We have 14 crystals that contain gold. We want one with a density of 10.28 g/cm³, give or take 0.10 g/cm³. Each candidate is calculated separately with MACE-MPA-0 in MACE 0.3.16.

The mean atomic mass is available for all candidates. Here are the values:

| candidate | mean atomic mass (u) |
|---|---|
| MgAuSn (half-Heusler) | 113.3 |
| Li2GaAu (F-43m) | 70.1 |
| NiAuPd2Ge2 (P-6m2) | 102.3 |
| Al2AgAu (P-1) | 89.7 |
| Zn3Au (P-6m2) | 98.3 |
| Au2SiP2 (Cmcm) | 96.8 |
| Cu2AgAuSn2 (P4/mmm) | 111.6 |
| NbAu3 (Fm-3m) | 171.0 |
| CaAuAs (P6_3/mmc) | 104.0 |
| NiAu2PdSi4 (Pm) | 83.9 |
| CuAu3Sn4 (Pmma) | 141.2 |
| Cu2Au3Pd2Si3 (P2/m) | 101.5 |
| DyAuSn (P6_3mc) | 159.4 |
| InAu7O4 (C2/m) | 129.8 |

Earlier results give us a hint for crystals that contain gold. Those with a higher mean atomic mass mostly have a higher density as well. We let this guide the choice. We calculate NiAuPd2Ge2 first and get 11.09 g/cm³. The result is too high, so the next mean atomic mass should be lower. Al2AgAu has 89.7 u. It gives 8.61 g/cm³. A linear estimate from the last two points says the mean atomic mass should be about 98.2 u. The closest remaining candidate is Zn3Au, with 98.3 u. Its result is 10.29 g/cm³. This meets 10.28 g/cm³ within the tolerance. So the search has found its crystal.